# The biaxial strain in the (110) plane needed for a set band gap of AlAgTe2 (I-42d)

Goal: the biaxial strain in the (110) plane at which AlAgTe2 (I-42d) has a band gap of 2.207 eV, within 0.008 eV. Calculations with HISS+SOC in the unnamed code. Geometries come from an earlier relaxation with r2SCAN. Only -1.6, -0.8, 0, +0.8 and +1.6 % are available as settings.

The first setting, +1.6 %, gives 2.145 eV. Value too low at the extreme setting of the first run. That leaves settings on one side only. Next: 0 %, giving 2.247 eV. By a linear estimate the target lies at about +0.63 %. Next run at +0.8 %, the nearest setting: 2.202 eV. This lies within tolerance. No further runs are needed.